We searched 13 crystals of space group R3m for a mean nearest-neighbour distance of 2.1077 Å within 0.0300 Å, running optB88-vdW in CP2K on one candidate at a time.

The known mean atomic mass of all candidates is given below.

| candidate | mean atomic mass (u) |
|---|---|
| SiPb3 | 162.4 |
| Hg3Pt2Sn | 185.1 |
| GaBSbP | 58.3 |
| Si4GeC5 | 24.5 |
| GaInAsCl | 73.7 |
| Hf2Ti2C3N | 62.8 |
| NbSbN2Cl2 | 52.3 |
| GaBSbAs | 69.3 |
| InHgPt | 170.2 |
| ZnBiAsSe | 107.1 |
| GaBSbN | 54.1 |
| LiYI2F2 | 64.6 |
| CuSbSe2 | 85.8 |

In earlier results for crystals of space group R3m, the mean nearest-neighbour distance was mostly larger when the mean atomic mass was higher. The candidates were chosen with this in mind.

1. We started with ZnBiAsSe, which gave 2.5969 Å.
2. The result was above the target, so NbSbN2Cl2 came next, at a lower mean atomic mass of 52.3 u. It gave 2.3519 Å.
3. Since the result was too high, we chose Si4GeC5, with a lower mean atomic mass of 24.5 u. It gave 1.9045 Å.

The results from three runs and the search rule narrowed the mean atomic mass of the wanted crystal to between 24.5 u and 52.3 u. No untried candidate fell inside those bounds, so the search ended without a find. The closest value obtained was 1.9045 Å, for Si4GeC5.